This search addresses the biaxial strain in the (0001) plane at which MoSe2 (R3m) attains an in-plane stress of -3.47 GPa (tolerance 0.30 GPa), using the unnamed plane-wave code at the PBE+D3(BJ) level. Only the settings -1.5, -0.75, +0.75 and +1.5 % were accessible to the calculations.

At +1.5 %, a value of 3.11 GPa is obtained.

Because more stretching needs more tensile stress and the current value was too high, -0.75 % was chosen for the next run, giving -1.68 GPa.

From a straight line through the two most recent results, the target is expected at about -1.59 %. At -1.5 %, the nearest available setting, -3.45 GPa is obtained.

The target of -3.47 GPa is thus met within the tolerance, and no further runs were required.